A target effective electron mass among crystals that contain beryllium

We're looking through 11 crystals that contain beryllium for an effective electron mass of 0.453 mₑ, with a tolerance of 0.020 mₑ. The effective electron mass of each candidate is calculated with PBEsol in FLEUR MaX-R8.1 as we go. Here is the minimum direct gap for every candidate, taken from earlier calculations:

```
candidate,structure,minimum direct gap (eV)
BeCd2Se3,P3m1,0.911
BeS,zinc blende,5.536
Be3CdSe3S,R3m,2.529
Be2CdN2,P-3m1,1.601
Zn2BeS3,Imm2,2.883
BeO,wurtzite,7.477
BeHgS2,P-4m2,1.081
MgBeO2,P3m1,4.502
BeSe,zinc blende,4.272
ZnBeTe2,P3m1,1.831
BeCdSeS,Pmm2,1.521
```

Earlier results for crystals that contain beryllium show that those with a larger minimum direct gap mostly have a larger effective electron mass, so we use that to choose. First up is Be2CdN2, at 0.226 mₑ. Below the target. Next is BeSe, whose minimum direct gap is larger at 4.272 eV, giving 0.339 mₑ. Taking a straight line through the last two results, the target lands at a minimum direct gap near 6.967 eV, so we try BeO, at 7.477 eV, and get 0.586 mₑ. A straight line through the last two results puts the target at a minimum direct gap of about 5.751 eV. Of the candidates left, BeS is nearest, at 5.536 eV, and gives 0.360 mₑ. So this is where the search ends up after four runs. From the results so far and the rule we used to steer it, the crystal we want should have a minimum direct gap between 5.536 eV and 7.477 eV, with 0.453 mₑ as the goal. None of the candidates we haven't tried yet falls inside that range. The closest result was for BeS, at 0.360 mₑ.